### Search among indium vacancies in crystals that contain phosphorus for a given defect formation energy

Target: a defect formation energy of 2.14 eV, within 0.06 eV, among 9 indium vacancies in crystals that contain phosphorus. Each candidate is calculated in turn with MACE-MPA-0 in MACE. Values of maximum shift of a host atom from earlier calculations are given for each candidate in the table below.

| candidate | crystal structure | defect | max. shift of a host atom (Å) |
|---|---|---|---|
| In5As3P2 | Imm2 | In vacancy (next to 4 As), cell of 29 atoms | 0.32 |
| In6SbAsP4 | Pm | In vacancy (site 1 of 6), cell of 23 atoms | 0.21 |
| AlInP2 | P-4m2 | In vacancy, −1% biaxial strain in the (001) plane, cell of 31 atoms | 0.28 |
| GaIn5P6 | P-4m2 | In vacancy (site 3 of 3), cell of 23 atoms | 0.23 |
| Al2GaIn3P6 | P3m1 | In vacancy (site 1 of 3), cell of 35 atoms | 0.33 |
| In3SbP2 | I-4m2 | In vacancy (next to 2 P and 2 Sb), cell of 29 atoms | 0.50 |
| In3AsPN | Imm2 | In vacancy (next to 2 N and 2 P), cell of 29 atoms | 0.47 |
| In7As5P2 | R3m | In vacancy (site 2 of 7), cell of 41 atoms | 0.33 |
| GaIn5Sb2P4 | C222 | In vacancy (site 1 of 3), cell of 23 atoms | 0.46 |

Previous results for indium vacancies in crystals that contain phosphorus indicate that a larger maximum shift of a host atom mostly comes with a lower defect formation energy. Candidates were chosen with this in mind.

The In vacancy in GaIn5P6 is calculated first. Its defect formation energy comes out as 3.45 eV.

Since the last value exceeds the target, a candidate with a larger maximum shift of a host atom is chosen. The In vacancy in In3AsPN (0.47 Å) gives 2.47 eV.

The value lies above the target. A larger maximum shift of a host atom is therefore sought, and the In vacancy in In3SbP2, at 0.50 Å, gives 1.39 eV.

The search is closed with no result. The results and the guiding rule place the maximum shift of a host atom of the wanted crystal between 0.47 Å and 0.50 Å. None of the candidates not yet tried has a maximum shift of a host atom in that range. The closest was the In vacancy in In3AsPN, with 2.47 eV.